**Screening crystals that contain scandium by their band gap**

Here is our question. Which of 11 crystals that contain scandium has a band gap of 1.724 eV, within 0.200 eV? We calculate the band gap for one candidate at a time, using RPBE in SIESTA. The next table shows one known value per candidate. It is the formation energy, taken from earlier calculations.

<table>
<tr><th>candidate</th><th>formation energy (eV/atom)</th></tr>
<tr><td>ScTaO4 (P2/c)</td><td>−3.11</td></tr>
<tr><td>Sc6BiSb (P-6m2)</td><td>−0.39</td></tr>
<tr><td>Ca2ScAuO4 (P4/mmm)</td><td>−2.06</td></tr>
<tr><td>ScSi (Cmcm)</td><td>−0.83</td></tr>
<tr><td>ScNbO4 (P2/c)</td><td>−2.99</td></tr>
<tr><td>Sc3Al2N5 (C2/m)</td><td>−1.56</td></tr>
<tr><td>Sc3AlO6 (R3)</td><td>−3.23</td></tr>
<tr><td>LaSc3O6 (R3)</td><td>−3.37</td></tr>
<tr><td>La3ScN (Pm-3m)</td><td>−0.51</td></tr>
<tr><td>ScAlO3 (R3c)</td><td>−3.10</td></tr>
<tr><td>ScAlN2 (R3m)</td><td>−1.45</td></tr>
</table>

For crystals that contain scandium, a higher formation energy mostly goes with a smaller band gap. Earlier results show this. It helps us pick the next candidate. Our first choice is Ca2ScAuO4. For it we obtain 0.000 eV. This result is too low. So we pick a crystal with a lower formation energy. We choose ScAlO3, whose formation energy is −3.10 eV/atom. It gives 4.638 eV. The result is above what we want. We turn to ScNbO4, which has a higher formation energy of −2.99 eV/atom. Its calculation gives 3.351 eV. This search ends without finding the wanted crystal. The results so far narrow the formation energy down to a range. The search rule narrows it in the same way. That range runs from −2.99 eV/atom to −2.06 eV/atom. No untried candidate has a formation energy inside it. The closest we came was ScNbO4, at 3.351 eV.